The aim is a crystal with a minimum direct gap of 0.61 eV, within 0.10 eV, chosen from 8 crystals of three elements. Candidates are calculated one by one with HSE06@PBE in GPAW. The crystal structures had been relaxed beforehand with a different method, r2SCAN+rVV10. Each candidate comes with a known mean atomic mass, given in this table.

```
candidate,structure,mean atomic mass (u)
ReNCl4,I4,57
Mo4Te7Se,Pm,113
Ge2P2Te5,P-3m1,94
GaB2N3,Fmm2,22
W2MoO6,P3m1,62
Mo4Te5S3,Cm,93
Ge2OF2,C2/m,40
Pb3SeO6,Cmcm,80
```

Within crystals of three elements, earlier results point to a trend: the mean atomic mass and the minimum direct gap mostly move in opposite directions. I choose the next candidate with this in mind.

Starting with ReNCl4, I get 2.27 eV. Since the value lies above the target, I choose a crystal with a higher mean atomic mass. This is Mo4Te5S3 (93 u), which gives 0.67 eV. That meets the target 0.61 eV within the tolerance, so the search ends with this crystal.